# Selection of a crystal from crystals of two elements by its minimum direct gap

The question is which of 15 crystals of two elements has a minimum direct gap of 2.5 eV, within 0.2 eV. The minimum direct gap is calculated with mTASK in VASP, one candidate at a time. The geometries come from a prior relaxation with r2SCAN. The candidates and their known mean atomic masses are as follows.

```
candidate,structure,mean atomic mass (u)
TiO2,rutile,27
HfO2,P2_1/c,70
TeO3,R-3c,44
AlP,zinc blende,29
MgO,rock salt,20
ZnTe,zinc blende,96
MgTe,wurtzite,76
AlN,R3m,20
GaSb,zinc blende,96
TiS2,rutile,37
Mg2C3,C2/m,17
MgTe,NiAs type,76
CaTe,NiAs type,84
GaSb,R-3m,96
AlN,wurtzite,20
```

Among crystals of two elements, a higher mean atomic mass mostly goes with a smaller minimum direct gap. Earlier results show this. The search uses it as a guide.

First, AlN (wurtzite) is tried. Its minimum direct gap is 6.1 eV.

The last result is too high. A crystal with a higher mean atomic mass is next. This is HfO2, with a mean atomic mass of 70 u. It gives 5.8 eV.

Too high. The next pick is ZnTe, whose mean atomic mass is higher, at 96 u. It gives 2.7 eV.

This is the crystal looked for. The search concludes.